Our goal is a crystal with a lattice parameter a of 4.36 Å, allowing 0.03 Å either way. There are 10 crystals of space group P6_3mc to choose from, and each calculation, done with r2SCAN+D3(BJ) in GPAW 26.7.0, covers one of them.

We already know the mean atomic mass of every candidate, as listed below.

| candidate | mean atomic mass (u) |
|---|---|
| SnO2 | 50.2 |
| Al2TeSe | 65.1 |
| TaSbC2 | 81.7 |
| TiSeS | 53.0 |
| SnS2 | 60.9 |
| SnTe2 | 124.6 |
| BiTeI | 154.5 |
| ZrS2 | 51.8 |
| SnSe2 | 92.2 |
| TiS2 | 37.3 |

Among crystals of space group P6_3mc, a higher mean atomic mass has mostly gone with a larger lattice parameter a in earlier results, which tells us where to look. First up is TaSbC2, with a result of 3.37 Å. Being below the target, the result points to a higher mean atomic mass. For SnTe2 (mean atomic mass 124.6 u), the calculation gave 4.14 Å. Since the result is too low, BiTeI comes next. Its mean atomic mass of 154.5 u is higher. The calculation gives 4.36 Å. This crystal fits the target, and the search is done.